Among 13 crystals that contain molybdenum, the task is to find a crystal whose volume per atom is 13.67 Å³ to within 0.20 Å³. The volume per atom is calculated with PW91, in Quantum ESPRESSO, candidate by candidate.

The table gives the known mean atomic mass for every candidate.

| candidate | structure | mean atomic mass (u) |
|---|---|---|
| Zr2WMoN4 | P-6m2 | 64.78 |
| TaW2Mo | P4/mmm | 161.15 |
| TaVMo | P3m1 | 109.28 |
| NaMoO3 | cubic perovskite | 33.39 |
| HfMoN | P3m1 | 96.15 |
| MoSi2 | I4/mmm | 50.71 |
| ZrMoC2 | P-6m2 | 52.80 |
| TaWMo | P3m1 | 153.58 |
| TaNbMo | P3m1 | 123.27 |
| TiMoSi2 | Pmmm | 50.00 |
| TiNb2MoN4 | P-3m1 | 48.21 |
| NbMoN2 | P-3m1 | 54.22 |
| Mo2Si3Ge | Amm2 | 58.13 |

Earlier results suggest that, within crystals that contain molybdenum, the volume per atom is mostly larger where the mean atomic mass is higher. This informs the next choice.

Starting with TaW2Mo, the calculated volume per atom is 16.46 Å³. Too high, so the search moves to a lower mean atomic mass and takes TaVMo, with 109.28 u. The result is 15.81 Å³. As the value is above the target, Zr2WMoN4 is chosen next for its lower mean atomic mass of 64.78 u. It yields 12.93 Å³. The last result is too low, so a crystal with a higher mean atomic mass comes next: HfMoN, at 96.15 u. It gives 13.85 Å³. The result is close enough to the target, and the search among crystals stops here.